## Searching among crystals that contain aluminium for a prescribed formation energy

Among 13 crystals that contain aluminium, we seek one whose formation energy is −0.6329 eV/atom within 0.1000 eV/atom, calculating candidates one by one with r2SCAN in VASP.

For each candidate the mean nearest-neighbour distance has been computed before, and the results are set out here.

| candidate | structure | mean nearest-neighbour distance (Å) |
|---|---|---|
| LaAl2BiO6 | I-42m | 2.021 |
| Al2InN3 | I-4m2 | 1.945 |
| Sc6AlGa2InN10 | Amm2 | 2.149 |
| TiAl6Mo | C2/m | 2.679 |
| Al2GaN3 | P3m1 | 1.897 |
| AlIn5As5N | Pm | 2.458 |
| Al2CoNi | P4/mmm | 2.457 |
| Al4InSb4P | I-4 | 2.554 |
| LaTiAlGeO6 | F-43m | 2.047 |
| TiAl2Ru3 | P4/mmm | 2.604 |
| SrZrAl2O6 | P4/mmm | 1.979 |
| Mn3AlC | Pm-3m | 2.144 |
| NaMgAlO3 | C2/c | 1.878 |

Which candidate to try is decided with reference to crystals that contain aluminium, for which earlier work shows that a larger mean nearest-neighbour distance is mostly accompanied by a higher formation energy.

We begin with NaMgAlO3, which gives −2.5699 eV/atom. As the result falls short of the target, the next candidate should have a larger mean nearest-neighbour distance. Al2CoNi, with 2.457 Å, yields −0.6167 eV/atom. This is the crystal that was looked for, and no further candidates need be examined.